## Picking a crystal by effective electron mass from crystals that contain aluminium

I go through 9 crystals that contain aluminium one by one, calculating the effective electron mass with LAK in VASP, until one is within 0.02 mₑ of 0.28 mₑ.

The band gap of every candidate is known from earlier calculations. I list them here.

| candidate | band gap (eV) |
|---|---|
| LaYAl2O6 (Imm2) | 4.8 |
| Al2In3BN6 (P3m1) | 1.2 |
| YAl10InN12 (P-1) | 4.5 |
| Al4SbAs3 (Pmm2) | 1.5 |
| ZrAlAu (half-Heusler) | 0.9 |
| ScAl2In3N6 (P31m) | 1.9 |
| LiAlSe2 (R3m) | 1.5 |
| YAl2GaN4 (Cm) | 2.9 |
| ScAl2B3N6 (P31m) | 4.2 |

I go by a trend from earlier results for crystals that contain aluminium: the ones with a larger band gap mostly also have a larger effective electron mass.

Run 1 is LaYAl2O6, giving 0.77 mₑ. Above target, so I go to ScAl2In3N6, with a smaller band gap of 1.9 eV, and get 0.23 mₑ. The result is too low. Next is YAl2GaN4, with a band gap of 2.9 eV, which is larger. It gives 0.27 mₑ. This is the crystal I was looking for, and the search ends after three runs.